Adjustment of pressure to reach a chosen minimum direct gap for GaBP2 (P-4m2)

This section determines the pressure at which the minimum direct gap of GaBP2 (P-4m2) reaches 0.701 eV, within 0.004 eV. The answer is obtained from PBE calculations in ABINIT 10.8.3. The available runs are restricted to the settings 0, 1.5, 3 and 4.5 GPa.

The initial run is made at 0 GPa and gives 0.758 eV. Because the initial run was made at the extreme setting and its value was too high, the search could continue in one direction only. At 1.5 GPa the value is 0.729 eV. Drawing a straight line through the two most recent results gives about 2.9 GPa for the target. The run at 3 GPa, the nearest available setting, gives 0.700 eV. The result agrees with the target of 0.701 eV within the tolerance, so no further run is needed.

A record of all runs, in the sequence performed, is given in the table below.

| pressure (GPa) | minimum direct gap (eV) |
|---|---|
| 0 | 0.758 |
| 1.5 | 0.729 |
| 3 | 0.700 |